# Which of the crystals of four elements meets the formation energy requirement

This memo describes a search among 11 crystals of four elements for a crystal whose formation energy is -0.45 eV/atom, within 0.05 eV/atom. Each candidate is calculated in turn with PBEsol in SIESTA. Previous calculations provide the volume per atom for all candidates, summarised here.

```
candidate           volume per atom (Å³)
Al3Ga3Sb5P (P3m1)                   27.8
Li3Fe3PdO8 (R-3m)                    9.8
ZnCdSnO4 (Pmma)                     13.0
Co4NiPdS8 (F-43m)                   14.6
Ge3SnTe2Se2 (C2/m)                  25.4
Hf2TiNbO8 (I-4m2)                   10.2
BaHfCCl (R3m)                       19.8
Na6SbAsO8 (P23)                     14.7
YScInN3 (I4mm)                      12.9
Al2In2SbAs3 (R3m)                   27.4
NbWMo2Si8 (I-4m2)                   13.6
```

The selection is guided by a trend seen in earlier results for crystals of four elements: a larger volume per atom mostly comes with a higher formation energy.

We start with ZnCdSnO4, which gives -1.50 eV/atom. That is too low. A candidate with a larger volume per atom is needed, so BaHfCCl (19.8 Å³) comes next and gives -1.04 eV/atom. The result is below the target. We therefore move to a crystal with a larger volume per atom, namely Al2In2SbAs3 (27.4 Å³), which gives -0.23 eV/atom. A linear estimate puts the target at a volume per atom of about 25.3 Å³. Of the remaining crystals, Ge3SnTe2Se2 comes closest with 25.4 Å³, and its calculation gives -0.24 eV/atom. After four runs, the search ends without a match. The results so far, together with the rule that guided the search, place the wanted crystal at a volume per atom between 19.8 Å³ and 25.4 Å³. None of the remaining candidates falls in that range. The closest result was that of Ge3SnTe2Se2, at -0.24 eV/atom.